Question: at which strain along [001] under uniaxial stress does the basal-plane product of resistivity and mean free path of CuAu (P4/mmm) reach 7.717 ×10⁻¹⁶ Ω m², within 0.100 ×10⁻¹⁶ Ω m²? Calculations with PBEsol in the unnamed code are used to find out. The available settings are -3, -1.5, 0, +1.5 and +3 %, and no others can be run.

Beginning with 0 %, the value comes out at 8.165 ×10⁻¹⁶ Ω m². The value is above the target. To learn the direction, -3 % is tried next and gives 7.651 ×10⁻¹⁶ Ω m². Target reached, and the search ends after two runs. Exactly 7.717 ×10⁻¹⁶ Ω m² lies at about -2.61 % by interpolation between runs.